### Dependence of the mean nearest-neighbour distance of Al2Fe3Mo3C2 (P-4m2) on pressure

A target mean nearest-neighbour distance of 2.114 Å for Al2Fe3Mo3C2 (P-4m2), within 0.001 Å, is approached by varying the pressure, with each run computed using PBE in the unnamed plane-wave code. No settings other than 0, 2, 4 and 8 GPa were available for the calculations.

An initial run at 0 GPa yields 2.127 Å.

Because pressure usually brings the atoms closer together and the current value was too high, 2 GPa was chosen for the next run, giving 2.121 Å.

A linear estimate from the last two runs places the target near 4.3 GPa, so the closest available setting, 4 GPa, is used next and yields 2.114 Å.

This result is within the tolerance, so the search was concluded.